This search finds the biaxial strain in the (001) plane that gives ZnIn2O4 (spinel) a volume per atom of 13.38 Å³, within 0.01 Å³. Each run is a PBE calculation in VASP. Calculations are available only at -1, -0.5, 0, +0.5 and +1 %.

Run one, at 0 %: 13.25 Å³.

So far the result is too low. Because stretching a crystal usually gives it more volume, the search moves to +1 %. The result there is 13.37 Å³.

The value falls within the tolerance, and no further runs are needed.